The aim is to find the pressure at which MgSe (rock salt) has a width of the top valence band of 2.51 eV, to within 0.01 eV. Calculations use PBE in the unnamed code. We can run the calculation at -2, -1, 0, 0.3, 0.7, 1.5, 3, 7.5 and 10 GPa, but not at any other setting.

Starting from 0 GPa, the calculation returns 2.45 eV. The result falls short of the target. To find the direction, we run at -2 GPa and obtain 2.36 eV. The straight line through the last two results meets the target at roughly 1.33 GPa. Running at the nearest setting, 1.5 GPa, gives 2.52 eV. The result is close enough to 2.51 eV, and no further runs are needed.